Selection of a crystal by elastic constant C44 from crystals of three elements

Among 14 crystals of three elements, one with an elastic constant C44 of 37.88 GPa, within 3.00 GPa, was sought. Candidates were calculated one after another with PET-MAD-S 1.6+D3(BJ) in UPET. For reference, the candidates' mean nearest-neighbour distances from earlier calculations were as follows.

| candidate | structure | mean nearest-neighbour distance (Å) |
|---|---|---|
| Ru4Si3Ge | R3 | 2.3862 |
| SnSiO4 | P-42_1m | 1.8237 |
| In2SeS | P6_3mc | 2.5821 |
| CsHgSb | P6_3/mmc | 3.2148 |
| NaLiSe | P4/nmm | 2.7018 |
| Zr3Si3N8 | P-6 | 1.8269 |
| AlGa2Sb3 | I-4m2 | 2.6484 |
| InSbSe3 | R3m | 2.7629 |
| TaRuBi | half-Heusler | 2.6918 |
| WMoTe4 | P-6m2 | 2.7227 |
| Hf3Si3N8 | R3 | 1.7957 |
| TiSnS4 | I-4 | 2.2932 |
| GaInSb2 | P3m1 | 2.6902 |
| ZnGeBr6 | R3 | 2.5147 |

For crystals of three elements, earlier results indicated that the elastic constant C44 was mostly lower when the mean nearest-neighbour distance was larger. Candidates were picked on that basis. First, NaLiSe was calculated. Its elastic constant C44 came out as 20.86 GPa. Below target, so the search moved to a smaller mean nearest-neighbour distance: ZnGeBr6 (2.5147 Å) gave 5.01 GPa. ZnGeBr6 did not follow the rule of thumb: its result moved away from the target. Factors besides the mean nearest-neighbour distance played a part, and further candidates were calculated. Since the value fell short of the target, TiSnS4 was chosen for its smaller mean nearest-neighbour distance of 2.2932 Å. Its result was 20.36 GPa. Since the value fell short of the target, SnSiO4 was chosen for its smaller mean nearest-neighbour distance of 1.8237 Å. Its result was 138.24 GPa. Too high. A larger mean nearest-neighbour distance was sought, and Zr3Si3N8, at 1.8269 Å, gave 36.55 GPa. The match was found here, after five runs.